## Finding the strain along [0001] under uniaxial stress at which ErSi2 (P6/mmm) has the desired transverse strain

Calculations with MACE-MPA-0, run in MACE 0.3.16, are used to find the strain along [0001] under uniaxial stress that gives ErSi2 (P6/mmm) a transverse strain of −0.18 % within 0.04 %. Only the settings -2, -1, +1 and +2 % are available for runs.

The first run, at −2 %, gives 0.40 %. As a crystal that is stretched in one direction usually shrinks across it, and the present result is too high, the setting −1 % lies on the appropriate side. Its run gives 0.20 %. The last two runs, joined by a straight line, point to about +0.9 %. At +1 %, the nearest setting available, the result is −0.20 %. Since this is within the tolerance, the search is closed, having taken three runs in total.